Question: which biaxial strain in the (001) plane brings the mean nearest-neighbour distance of NbP (I4_1md) to 2.543 Å, within 0.001 Å? Method: PBE in CP2K. The choice of setting is limited to -0.8, 0, +0.8 and +1.6 %.

First run: 2.550 Å at 0 %. A value that is too high calls for a change of setting. It is known that stretching a crystal usually moves its atoms apart. This points to −0.8 %. With −0.8 %, the value is 2.543 Å. That is within the allowed distance from 2.543 Å. The search is complete.